**Searching crystals that contain silver for a given density**

We look among 11 crystals that contain silver for one whose density equals 4.9 g/cm³ to within 0.3 g/cm³. Each candidate in turn receives an r2SCAN calculation in the unnamed code. The following table lists the mean atomic mass of each candidate, which is known beforehand.

| candidate | mean atomic mass (u) |
|---|---|
| Ga2Cu3Ag (P3m1) | 72.99 |
| GaCuAg5Sn (Amm2) | 98.92 |
| NbAgS3 (R-3) | 59.39 |
| InCuAg2 (Pmm2) | 98.53 |
| Ag2Cl (CdI2 type) | 83.73 |
| Ag2AuSn (P3m1) | 132.85 |
| In2CuAgPd4 (Pm) | 103.34 |
| AgMo3 (P4/mmm) | 98.93 |
| CuAg2SeC3S2N3 (Cm) | 41.70 |
| CuAgBr2 (P3m1) | 82.81 |
| Ag2AuSb (P-3m1) | 133.62 |

The choice of candidates draws on earlier results for crystals that contain silver: within this group, a higher density mostly accompanies a higher mean atomic mass. The search starts with Ag2AuSn. Its density is 11.3 g/cm³. Since the result exceeds the target, the next candidate has a lower mean atomic mass. We take Ga2Cu3Ag (72.99 u) and find 8.7 g/cm³. We are above the target and move to CuAg2SeC3S2N3, whose mean atomic mass of 41.70 u is lower. This gives 3.2 g/cm³. A linear estimate from the last two results places the target near a mean atomic mass of 51.37 u. We take NbAgS3, the closest of those left at 59.39 u, and obtain 4.7 g/cm³. The result meets the target of 4.9 g/cm³, so this crystal is the one sought.